To find which of 14 crystals that contain magnesium has a formation energy within 0.1000 eV/atom of −2.1674 eV/atom, I calculated the candidates in turn with r2SCAN, using the unnamed code.

For each candidate, the volume per atom is known from calculations done before:

| candidate | volume per atom (Å³) |
|---|---|
| CaMg5Se6 (Cm) | 27.7 |
| MgSc2HfO6 (P-3m1) | 12.2 |
| MgZnGeSnO6 (R3) | 10.6 |
| MgBi2O6 (P4_2/mnm) | 12.7 |
| MgTa3 (Pm-3n) | 18.2 |
| MgCd4Te3Se2 (R3m) | 32.2 |
| MgZnS2 (I-42d) | 21.1 |
| Mg2TeSe (I-42d) | 29.8 |
| MgSiP2 (I-42d) | 20.9 |
| Mg2TaN3 (C2/m) | 10.4 |
| MgHgSe2 (I-42d) | 27.8 |
| Mg2ZnCdO4 (P3m1) | 12.9 |
| CaMgSi2O6 (C2/c) | 11.0 |
| MgZnSe2 (Pmc2_1) | 24.5 |

For crystals that contain magnesium, previous results suggest that a larger volume per atom tends to mean a higher formation energy, and I picked candidates accordingly.

The first crystal I calculated was CaMgSi2O6, which gave −3.1942 eV/atom.

That was too low. I tried MgTa3 next, with a volume per atom of 18.2 Å³, which is larger, and found 0.3447 eV/atom.

From a linear estimate based on the last two results, the target should be near a volume per atom of 13.1 Å³. The closest remaining candidate is Mg2ZnCdO4, at 12.9 Å³, which gave −2.1003 eV/atom.

So this one fits, and I did not need to look further.